# Protocol: finding a chosen band gap within a set of crystals that contain selenium

The band gap is to be calculated with PBEsol in Quantum ESPRESSO, one crystal at a time, until one of 13 crystals that contain selenium is found with a value of 0.89 eV, within 0.07 eV.

Earlier calculations give the formation energy for every candidate, as the following table shows.

| candidate | structure | formation energy (eV/atom) |
|---|---|---|
| Na6ZnSe4 | P6_3mc | -0.99 |
| Ba3SeS2 | P-3m1 | -2.11 |
| Mg3PbSe4 | P-43m | -0.93 |
| Cu4SeSO2 | P2 | -0.31 |
| Zn5TeSe4 | Imm2 | -0.60 |
| MgZn2Se2S | Imm2 | -0.89 |
| Ge2SnTe2Se | Cm | -0.20 |
| VGaSe2 | R-3m | -0.48 |
| BaSeS | Cc | -1.43 |
| TiSe2 | I-42d | -0.79 |
| Zn5SeS4 | R3m | -0.78 |
| Sc4Se3S | Pm-3m | -1.74 |
| InCuSe2 | R3m | -0.36 |

The choice of candidates is guided by a trend seen in earlier results for crystals that contain selenium: where the formation energy is higher, the band gap is mostly smaller.

1. The first candidate is Mg3PbSe4, with a band gap of 1.34 eV.
2. The value is too high. We move to a higher formation energy and take Zn5TeSe4 (-0.60 eV/atom), which gives 0.87 eV.

The result matches the target of 0.89 eV within the tolerance, and this crystal is the one sought. The search ends after two runs.